### Searching films that contain indium for a wanted value of band gap

The exercise asked which of 16 films that contain indium had a band gap of 0.60 eV, within 0.08 eV. The band gap was calculated with PBEsol in the unnamed code, one candidate at a time. The table below lists the mean nearest-neighbour distance of each candidate, taken from earlier calculations.

```
candidate           crystal structure                     film  mean nearest-neighbour distance (Å)
In2AgAuO4(11-20)                P-6m2                    6.6 Å                                2.050
Al2GaInN4(100)                    I-4                    9.1 Å                                1.870
LiInO2(100)                  I4_1/amd                   10.8 Å                                2.141
In2PN(110)                     Pmc2_1                    6.6 Å                                2.183
AlIn4Sb5(010)                      Cm                    4.6 Å                                2.725
ScInO3(11-20)                     R3c                   10.8 Å                                2.045
In3AsP2(100)                     Imm2                    4.2 Å                                2.506
Y4InAgHg2(11-20)                 R-3m                   10.3 Å                                3.080
Y2GaInN4(11-20)                  R-3m                    6.7 Å                                2.104
In2SbAs(110)                        –   9 Å, Sb at the surface                                2.650
InAgSe2(100)                   P4/nmm                    5.9 Å                                2.666
InAu3Sb2(100)                  I4/mmm                    5.9 Å                                2.752
AlGa2In3As3P3(010)                 Cm                   18.3 Å                                2.445
AlInO3(10-10)                P6_3/mmc                    5.6 Å                                1.894
GaInSb2(010)                       Cm                    8.5 Å                                2.857
Th2In3Pb3(111)                      –  11 Å, In at the surface                                3.259
```

Among films that contain indium, earlier results showed that the band gap was mostly smaller where the mean nearest-neighbour distance was larger. The search followed this trend.

1. Starting with In3AsP2(100), we found a band gap of 1.64 eV.
2. Being too high, the result led to the choice of Y4InAgHg2(11-20), a crystal with a larger mean nearest-neighbour distance of 3.080 Å, which yielded 0.00 eV.
3. From the last two results, a linear estimate gave a mean nearest-neighbour distance of about 2.870 Å. Of those not yet calculated, GaInSb2(010) was nearest at 2.857 Å. It gave 0.00 eV.
4. Since the value was below the target, the search moved to a smaller mean nearest-neighbour distance with In2SbAs(110), at 2.650 Å, which gave 0.61 eV.

This crystal met the target within the tolerance, and the search ended after four runs.